Finding the biaxial strain in the (001) plane that gives TaNb3S8 (P2/m) a chosen mean nearest-neighbour distance

In this part I wanted to find out at which biaxial strain in the (001) plane the mean nearest-neighbour distance of TaNb3S8 (P2/m) reaches 2.464 Å, within 0.001 Å. To answer this I ran calculations with PBE+D3(BJ) in VASP 6.6.1. Only -2, -1, 0, +1 and +2 % could be used as settings in my runs.

I began with a run at −2 %, which gave 2.454 Å. The value so far was too low. Since stretching a crystal usually moves its atoms apart, I moved to −1 %, which gave 2.459 Å. I drew a straight line through my last two results, which crosses the target near 0.0 %. The nearest setting available was 0 %, giving 2.464 Å. Because this result is within the tolerance of the target, I did not need any further runs.